# Finding a target lattice parameter b for InTl2I3 (Cmmm) by varying the pressure

Our question is simple to state: what pressure brings the lattice parameter b of InTl2I3 (Cmmm) to 17.16 Å, to within 0.04 Å? Calculations with PBEsol in VASP will tell us. Runs are available at 0, 1.5, 3 and 4.5 GPa and at no other settings.

To begin, we try 0 GPa. The result is 17.51 Å. The result is too high, and pressure usually shortens the lattice parameters. Following that, we choose 1.5 GPa for the next run and obtain 17.18 Å. That is within the tolerance, and no further runs are needed.